The search covers 12 crystals that contain scandium, with the goal of a transverse speed of sound of 4.254 km/s within 0.200 km/s. One candidate at a time is calculated with PET-OMAD-S, run in UPET. For each candidate, the mean nearest-neighbour distance has been computed before. The following table lists these values.

| candidate | mean nearest-neighbour distance (Å) |
|---|---|
| LuScP2O8 (I-4m2) | 1.66 |
| Sc4AgRh3 (Im-3m) | 2.79 |
| ScS (NiAs type) | 2.59 |
| Sc3AlGaN5 (Cmcm) | 2.13 |
| YScN2 (I4_1/amd) | 2.27 |
| Sc4AlInSb6 (Cm) | 2.76 |
| Sc4Sb3P (Pm-3m) | 2.84 |
| ScB2C2 (P4/mbm) | 1.71 |
| Sc2PbTe4 (Pnma) | 2.92 |
| YScAlN3 (Cm) | 2.18 |
| ScS (rock salt) | 2.57 |
| ScTaAl2As2 (F222) | 2.67 |

In earlier results for crystals that contain scandium, candidates with a larger mean nearest-neighbour distance have mostly had a lower transverse speed of sound. This is used here to narrow the choice. The search starts with Sc3AlGaN5. Its calculated transverse speed of sound is 5.675 km/s. The value is above the target. The next candidate therefore has a larger mean nearest-neighbour distance: ScS (rock salt), at 2.57 Å, gives 3.941 km/s. To raise the value toward the target, we move to a smaller mean nearest-neighbour distance with YScN2, whose mean nearest-neighbour distance is 2.27 Å. Its result is 4.990 km/s. The search for a crystal with a target of 4.254 km/s stops here without a result. Judging from the computed values and the guiding rule, such a crystal would need a mean nearest-neighbour distance between 2.27 Å and 2.57 Å, and no candidate left to try lies in that interval. The nearest value came from ScS (rock salt), which reached 3.941 km/s.